Among 11 crystals of three elements, one is to be found whose degree of spin polarisation near the Fermi level equals 64.4 % within a tolerance of 3.0 %. The candidates are calculated one after another, with LDA (VWN) in FLEUR. Prior to these calculations, each crystal structure was relaxed with rev-vdW-DF2. The search is guided by the mean atomic mass, which is known for each candidate and given in the table below.

```
candidate,structure,mean atomic mass (u)
CrPtS4,P2/m,63
ReSnSe4,P2/m,103
ReSnS4,P3m1,72
TaCrTe4,P2/m,124
VWS4,P-6m2,61
VPtS4,P2/m,62
Ga2FeS4,P-3m1,46
MnTeS,P-6m2,72
VSn2S6,P-3m1,53
ReWS4,P-6m2,83
CoAuSn4,C2/m,122
```

Earlier results for crystals of three elements show a tendency for a higher mean atomic mass to go with a lower degree of spin polarisation near the Fermi level, and this tendency guides the search.

1. The first candidate is VPtS4, and its degree of spin polarisation near the Fermi level is found to be 75.9 %.
2. The value lies above the target. A candidate with a higher mean atomic mass is therefore needed, and ReSnS4, with 72 u, is calculated, giving 45.2 %.
3. The linear estimate from the last two results is a mean atomic mass of about 66 u. Since CrPtS4, at 63 u, is the closest candidate remaining, it is calculated next, giving 46.4 %.

On the basis of the results obtained and the rule used to guide the search, the required crystal is expected to have a mean atomic mass between 62 u and 63 u. None of the candidates not yet calculated falls within this interval. The closest value found is that of VPtS4, 75.9 %, and the search is therefore ended after three runs.